# Picking a crystal by its formation energy from crystals of space group Ama2

Our task is to find, among 10 crystals of space group Ama2, a crystal whose formation energy is 0.27 eV/atom, within 0.06 eV/atom. We use PBE in VASP and calculate one candidate after another.

We already have the mean atomic mass for all candidates, as listed here:

| candidate | mean atomic mass (u) |
|---|---|
| Tb2Cr3Ru | 96 |
| MnZnW | 101 |
| NiRe2Sn | 137 |
| MgCoO2 | 29 |
| Ba2Mn3Ir | 105 |
| Er2Cr3Ge | 94 |
| Al2GaInN4 | 37 |
| Ni2CuSn | 75 |
| SrAlInS4 | 51 |
| Al2GaBN4 | 24 |

Here is a helpful pattern from earlier results: among crystals of space group Ama2, the mean atomic mass and the formation energy mostly rise together. So we let the mean atomic mass guide our choice. We begin with Tb2Cr3Ru, and the result is 0.13 eV/atom. Too low. So we look for a higher mean atomic mass and choose Ba2Mn3Ir, at 105 u. Its result is 0.30 eV/atom. So this is the crystal we were looking for, and the search stops here after two runs.